Which of 12 films that contain arsenic has a work function of 5.2 eV, within 0.1 eV? Candidates are calculated one at a time with PBE in VASP. Previous calculations give the mean nearest-neighbour distance of all candidates. They are shown in the following table.

```
candidate,crystal structure,film,mean nearest-neighbour distance (Å)
ZrCuSiAs(100),P4/nmm,7.3 Å,2.51
SrCoNiAs2(100),I-4m2,4.0 Å,2.42
B2SbAs(11-20),R3m,5.4 Å,2.10
In5As3N2(110),–,"11 Å, N at the surface",2.40
MnNiAs2(11-20),–,"7 Å, Mn at the surface",2.42
Al2InBi2As(010),Cm,6.7 Å,2.62
TiAs(11-20),P6_3/mmc,5.5 Å,2.47
Cs2ZrAsP(100),Immm,5.2 Å,2.89
GaNi2As(100),Pmn2_1,3.5 Å,2.35
LiCdFe2As2(100),–,"8 Å, Cd at the surface",2.48
EuCd2As2(0001),P-3m1,21.8 Å,2.81
Ru2AsP(010),Pmc2_1,12.9 Å,2.29
```

Among films that contain arsenic, a larger mean nearest-neighbour distance mostly goes with a smaller work function. This is known from earlier results. We use it to choose the next candidate.

1. Starting with TiAs(11-20), the result is 4.3 eV.
2. The result is below the target. A smaller mean nearest-neighbour distance is chosen next: B2SbAs(11-20), with 2.10 Å, which gives 5.2 eV.

The result agrees with the target of 5.2 eV within the tolerance. This crystal is the one looked for.